Goal: among 12 crystals of space group Pmn2_1, one with a minimum direct gap of 3.020 eV, within 0.100 eV. I run PBEsol in Quantum ESPRESSO on the candidates one after the other.

Listing the volume per atom of each candidate, taken from calculations done before:

```
candidate	volume per atom (Å³)
CuAgSb2O4	14.2
KLaC2O6	13.5
AlBN2	8.0
Zn2TeSe	25.0
OsSnSe	19.4
GaInS2	21.3
ScGaN2	12.6
OsSnTe	21.7
OsSnS	17.9
RbNaLi2O2	15.7
TaNbO5	13.8
GaHO2	7.8
```

I go by a trend among crystals of space group Pmn2_1: a larger volume per atom usually comes with a smaller minimum direct gap.

I started with Zn2TeSe and got 0.791 eV. That falls short, so I went to a smaller volume per atom with RbNaLi2O2 (15.7 Å³): 1.659 eV. The result is below the target, so I picked ScGaN2, with a smaller volume per atom of 12.6 Å³. Result: 2.990 eV. Close enough to 3.020 eV. This is the one.